Target: a volume per atom of 31.88 Å³ for Ga3InSb4 (Pm), to within 0.04 Å³, by varying the strain along [001] under uniaxial stress. Calculations were done with PBE in SIESTA 5.4.2. We can carry out calculations at -4.5, -3, -1.5 and 0 %, and at no other settings.

A first calculation at −3 % yields 31.61 Å³. The current value is too low. As stretching a crystal usually gives it more volume, −1.5 % is the sensible next step, and it gives 31.86 Å³. Close enough to 31.88 Å³, so the search is complete.